Here are 14 films with (11-20) faces. We want one whose ionisation energy comes to 5.954 eV, within 0.080 eV. Candidates are calculated one after another with HSEsol in VASP 6.6.1. These calculations start from structures relaxed with r2SCAN.

Previous work has computed the band gap for each candidate. The table collects these values.

```
candidate         crystal structure             film  band gap (eV)
Ga2AsP(11-20)                   R3m            5.9 Å            0.9
Al3As2P(11-20)                 P3m1            9.9 Å            1.5
AlGeP(11-20)                   P3m1            9.8 Å            0.8
NaCrSe2(11-20)                 R-3m            7.3 Å            1.0
ZnSiN2(11-20)                  P3m1            4.6 Å            2.3
MgZn4S5(11-20)                  R3m            7.8 Å            3.8
Si2Ge2SnC(11-20)               P3m1            7.6 Å            0.4
Si2Ge(11-20)                   P3m1  3.9 Å, H-capped            2.8
Cd2HgTeS2(11-20)               P3m1            8.6 Å            1.9
MgCdS2(11-20)                   R3m            8.1 Å            3.4
NaBeAs(11-20)              P6_3/mmc            5.7 Å            1.9
KHgAs(11-20)               P6_3/mmc            9.0 Å            1.4
AlInAs2(11-20)                 P3m1           10.4 Å            1.8
GeSnTeSe(11-20)                 R3m            4.2 Å            1.4
```

Earlier results for films with (11-20) faces show a pattern. Those with a larger band gap mostly have a higher ionisation energy. That helps steer the search.

First up is MgCdS2(11-20), with a result of 6.982 eV. The result is too high. The next pick is Cd2HgTeS2(11-20), with a smaller band gap of 1.9 eV. It returns 6.144 eV. Drawing a straight line through the last two results suggests a band gap of about 1.6 eV. Next is Al3As2P(11-20), which comes nearest with 1.5 eV. It returns 5.957 eV. This crystal matches 5.954 eV closely enough. The search is over.